# Mean nearest-neighbour distance across crystals that contain tin: a search for a target value

Among 15 crystals that contain tin, we look for a mean nearest-neighbour distance of 2.77 Å within 0.04 Å, computing each candidate with r2SCAN in VASP. We start from the mean atomic mass, which is known for all candidates:

```
candidate             mean atomic mass (u)
Ge5Sn2C (P3m1)                       76.57
Zn2CdSnTe2Se2 (Cmm2)                 96.88
SiSnC2 (P6_3mc)                      42.70
Si5Ge6Sn (P-4m2)                     57.91
Sn4Te2SeS (C2/m)                    105.13
ZnSn2Te3 (P-3m1)                    114.27
Si3Ge5Sn4 (Cm)                       76.85
TiSiSnO6 (P1)                        32.30
CaSnO3 (I4/mcm)                      41.36
InCuSn2 (P-6m2)                     103.95
CaCdSn2O6 (R3)                       48.59
MgIn2SnAs4 (Aem2)                    84.04
Si2SnC (Pmm2)                        46.72
ZrTiSn2S8 (C2/m)                     52.75
CdCu2SnSe4 (I-42m)                   84.26
```

The choice follows a trend seen in earlier results for crystals that contain tin. Those with a higher mean atomic mass mostly also have a larger mean nearest-neighbour distance.

We start with Si3Ge5Sn4. The calculation gives 2.48 Å.

To raise the result, we pick Zn2CdSnTe2Se2, whose mean atomic mass is higher at 96.88 u. The calculation gives 2.62 Å.

Since the result is too low, we go to a higher mean atomic mass: Sn4Te2SeS, at 105.13 u, gives 3.00 Å.

Drawing a straight line through the last two results, we expect the target at a mean atomic mass of about 100.14 u. The nearest candidate left is InCuSn2 (103.95 u), which yields 2.76 Å.

That is within the tolerance, so the search has found its crystal.